For MgZn2 (cubic Laves), the biaxial strain in the (001) plane is sought at which the density equals 5.36 g/cm³, with a tolerance of 0.01 g/cm³. The values are obtained from calculations with PBE in SIESTA. Calculations can be performed only at the following settings: -3, -2, -1 and 0 %.

At 0 %, the first run produces a value of 5.29 g/cm³. The result so far is too low. The relation that stretching a crystal usually lowers its density determines the side on which the search continues, and the calculation at -1 % yields 5.37 g/cm³. This agrees with the target within the tolerance, so no further calculation is required. An interpolation between the runs indicates that exactly 5.36 g/cm³ corresponds to about -0.88 %.